### Search over biaxial strain in the (001) plane for a target strain normal to the plane of MnCuSb (I-4m2)

Calculations with PBE in VASP are used to find the biaxial strain in the (001) plane at which the strain normal to the plane of MnCuSb (I-4m2) comes to -1.094 %, within 0.200 %. Calculations can be carried out only at the following settings: -2, -1, +1 and +2 %.

A first run was made at +2 %, giving -2.177 %. The result so far is too low. Given that a crystal that is stretched in a plane usually gets thinner across it, the appropriate next setting is -1 %, and the value obtained with it is 1.269 %. According to a straight line through the last two points, the target lies at about +1.1 %. A run at the nearest setting, +1 %, yielded -1.135 %. As the target is reached within the tolerance, the search is stopped. Three runs were made in all.